For Ba2TaBiO6 (Pmm2), the goal is a mean nearest-neighbour distance of 2.1856 Å within 0.0005 Å, and the biaxial strain in the (100) plane that gives it is sought through vdW-DF2 calculations in SIESTA. Only the settings 0, +1.5, +3 and +4.5 % were available for the runs.

The search begins at 0 %, with a result of 2.1821 Å. The value so far is too low. Since stretching a crystal usually moves its atoms apart, the next setting is +3 %, which gives 2.1889 Å.

Linear estimation from the last two runs gives about +1.5 %. At +1.5 %, the closest setting available, the result is 2.1854 Å. With this value inside the tolerance, the search stops after three runs.